Biaxial strain in its plane as a means to set the film height of ZrSeS (single layer)

At which biaxial strain in its plane does the film height of ZrSeS (single layer) come to 2.677 Å, within 0.008 Å? This is answered with GFN1-xTB in tblite. Runs are available only at -1.5, 0, +1.5 and +3 %.

Starting at 0 %, the value is 2.734 Å. This is above the target. A second run, at +3 %, is needed to find the direction. It gives 2.623 Å. A straight line through the last two points crosses the target at about +1.5 %. The run at +1.5 %, the nearest setting, gives 2.679 Å. This meets the target of 2.677 Å within the tolerance. The search is complete.